For Si2GeSn (P-4m2), the biaxial strain in the (001) plane was sought at which the mean nearest-neighbour distance equalled 2.5033 Å to within 0.0020 Å. The mean nearest-neighbour distance was calculated with GFN1-xTB using tblite 0.8.0. No settings other than -2, -1, 0, +1 and +2 % could be used for the runs.

The initial setting was 0 %, for which 2.4962 Å was obtained. The current value was too low, and because stretching a crystal usually moves its atoms apart, the search turned to the side this implied. At +1 % the result was 2.5039 Å. This met the target of 2.5033 Å within the tolerance, and no further runs were made.